Searching crystals that contain strontium for a given shear modulus

One at a time, 11 crystals that contain strontium are calculated with MACE-MPA-0 in MACE until one has a shear modulus of 23 GPa, within 3 GPa. The table lists the mean nearest-neighbour distance for each candidate, taken from earlier calculations.

```
candidate            mean nearest-neighbour distance (Å)
SrC2 (C2/c)                                        1.758
BaSrTiNbO6 (P4/nmm)                                2.172
SrSiGePbO6 (Pmmm)                                  2.028
SrSn2PbO6 (Amm2)                                   2.174
SrNbSeO2 (P4/mmm)                                  2.340
SrPtTeO6 (P312)                                    2.047
Ba2SrZr3O9 (P-3m1)                                 2.289
BaSrGe2O6 (P4/mmm)                                 2.104
SrPb3 (Cu3Au type)                                 3.568
Sr3SnO (Pm-3m)                                     2.794
Ba2SrSn3O9 (Cmmm)                                  2.245
```

Among crystals that contain strontium, a larger mean nearest-neighbour distance has mostly gone with a lower shear modulus in earlier results. The search uses this as a guide, within crystals that contain strontium.

Starting with SrSn2PbO6, the result is 73 GPa. Above the target, so the search moves to a larger mean nearest-neighbour distance. Sr3SnO, with 2.794 Å, gives 37 GPa. Too high. The next candidate should have a larger mean nearest-neighbour distance, so SrPb3 (3.568 Å) is tried. It gives 16 GPa. The search has come to an end with no match for 23 GPa. Judging by the results and the rule behind the search, the mean nearest-neighbour distance ought to be between 2.794 Å and 3.568 Å. None of the untried candidates sits in that band. Of those tried, SrPb3 was nearest, with 16 GPa.